# Finding the share of Sn replaced by Ge for a set mean nearest-neighbour distance in Sn2BrN (single layer)

Runs with PBE in Quantum ESPRESSO determine the share of Sn replaced by Ge at which Sn2BrN (single layer) has a mean nearest-neighbour distance of 2.3125 Å, within 0.0100 Å. Runs are possible at 0, 25, 50, 75 and 100 % only.

A first run at 50 % returns 2.2245 Å.
Too low so far. Since one run cannot show the direction, the search tries 0 % next, which gives 2.3916 Å.
By a linear estimate from the last two runs, the target lies at about 24 %. At the nearest setting, 25 %, the result is 2.3075 Å.
This result is close enough to 2.3125 Å, and the search ends after three runs.